### How the strain along [111] under uniaxial stress changes the volume per atom of Mg3ZnO4 (Pm-3m)

Our task concerns Mg3ZnO4 (Pm-3m). We look for the strain along [111] under uniaxial stress at which its volume per atom is 9.375 Å³, within 0.010 Å³. The calculations use PBEsol and run in VASP 6.6.1. Keep in mind that only a few settings are available. They are -1.2, 0, +1.2 and +2.4 %.

At +1.2 %, the first calculation yields 9.518 Å³.
The current value is too high. Here the physics helps, since stretching a crystal usually gives it more volume. The next setting is therefore 0 %. It gives 9.448 Å³.
A linear estimate from the last two runs points to about -1.3 %. We cannot use that exact value. The closest setting is -1.2 %, and it gives 9.380 Å³.
That is what we wanted. The target of 9.375 Å³ is reached within the tolerance, and the search ends after three runs.